Which of 15 crystals that contain zinc has an effective electron mass of 0.179 mₑ, to within 0.020 mₑ? We calculate the effective electron mass for one candidate at a time, using PBEsol in VASP.

The table below lists, for each candidate, the band gap obtained in earlier calculations.

| candidate | structure | band gap (eV) |
|---|---|---|
| Mg2Zn2Te2SeS | Pm | 1.1 |
| ZnSnO2 | Pmmn | 0.4 |
| RbZnBr3 | P6_3/mmc | 3.0 |
| Mg2Zn4Te3S3 | Cm | 0.7 |
| Sc2Zn2AlInO8 | Cm | 1.9 |
| LaScZnO4 | I4mm | 0.4 |
| ZnCdSi2O6 | C2/c | 2.6 |
| MgZn8CdSe10 | P3m1 | 0.9 |
| MgZnCd2S4 | Amm2 | 1.8 |
| Zn2BeSe2S | P3m1 | 1.9 |
| ZnAlInO4 | Imma | 2.1 |
| Y4MgZnS8 | F-43m | 1.0 |
| Zn4PC4N7 | P1 | 2.6 |
| Zn2SiO4 | Cmmm | 1.9 |
| KZnP | P-6m2 | 0.8 |

To guide the choice, we use what earlier results for crystals that contain zinc show, namely that a larger band gap usually comes with a larger effective electron mass.

The search opens with Y4MgZnS8, whose effective electron mass is 0.305 mₑ.

This is too high, so we turn to a crystal with a smaller band gap: Mg2Zn4Te3S3, whose band gap is 0.7 eV. It gives 0.176 mₑ.

We have therefore found the crystal we were looking for, after two runs in total.